## Finding a crystal with a wanted band gap among crystals that contain hafnium

This search covers 10 crystals that contain hafnium. The aim is a band gap of 0.6 eV, with a tolerance of 0.1 eV, and the band gap is computed with PBE in VASP 6.6.1 for one candidate at a time.

For each candidate we already know the mean atomic mass, as shown below.

| candidate | structure | mean atomic mass (u) |
|---|---|---|
| ZrHfS4 | P4/mmm | 66.3 |
| Hf4Ni4Si3Ge | P-43m | 92.1 |
| HfSnO3 | cubic perovskite | 69.0 |
| HfIn2GeO7 | Cm | 53.9 |
| ZrHf3O8 | I-42m | 62.9 |
| Hf3Ti3N8 | Imm2 | 56.5 |
| SrHfAu8Sb4 | C2/m | 166.4 |
| BaHfAl4Au4 | P4mm | 121.2 |
| Zr3HfMo2N6 | P-3m1 | 60.7 |
| HfNiGe2 | Pmc2_1 | 95.6 |

Earlier results for crystals that contain hafnium show that those with a higher mean atomic mass mostly have a smaller band gap. We use this to guide the choice of candidates.

For the first candidate, HfNiGe2, the result is 0.0 eV.

Too low. We therefore moved to a lower mean atomic mass and took Hf4Ni4Si3Ge, with 92.1 u. It yields 0.6 eV.

That matches the target of 0.6 eV within the tolerance, and the search ends after two runs.